Among 12 crystals that contain germanium, the goal is a density of 5.2 g/cm³, within 0.1 g/cm³. Candidates are calculated individually with MACE-MPA-0 using MACE. Each candidate's mean atomic mass is known beforehand and shown below.

| candidate | mean atomic mass (u) |
|---|---|
| ZrCo6SiGe5 (P6mm) | 64 |
| GeSnN2 (Ima2) | 55 |
| Li2Ga2SiGe3O12 (P1) | 30 |
| Ti3GeO8 (P2/m) | 29 |
| Ge3Sn5 (Cm) | 101 |
| Ti5Si3Ge2 (P2/m) | 47 |
| Sr2OsGeO6 (Fm-3m) | 53 |
| HfTiGe2O6 (Pmm2) | 47 |
| ZnFe6Ge (P2/m) | 59 |
| Co4NiPdGe2O8 (C2/m) | 42 |
| ZrHf2GeSe8 (R3m) | 96 |
| Ge3SnPb2 (I-4m2) | 125 |

For crystals that contain germanium, earlier results show that those with a higher mean atomic mass mostly have a higher density. That helps decide which candidate to try next.

1. First up is Ge3SnPb2, and its density is 6.7 g/cm³.
2. This is too high. Going to a lower mean atomic mass leads to ZrHf2GeSe8, at 96 u, which gives 7.2 g/cm³.
3. ZrHf2GeSe8 does not follow the rule of thumb: its result is further from the target. So other factors besides the mean atomic mass play a role. Since the result is too high, I moved to a crystal with a lower mean atomic mass, namely Ti5Si3Ge2 (47 u), which gives 5.3 g/cm³.

That is within tolerance, so this crystal is the answer to the search.